# Controlling the volume per atom of HgPSe2 (R-3m) by pressure

The question is at which pressure the volume per atom of HgPSe2 (R-3m) reaches 21.79 Å³, within 0.03 Å³. Calculations with PBE in VASP 6.6.1 answer it. Calculations are available only at 0, 0.5, 1 and 1.5 GPa, so the answer must be chosen from these settings.

Starting at 1 GPa gives 21.98 Å³. The value so far is too high. Since pressure lowers the volume per atom, the next run uses 1.5 GPa, which gives 21.80 Å³. The target of 21.79 Å³ is thereby reached within the tolerance, after two runs in total.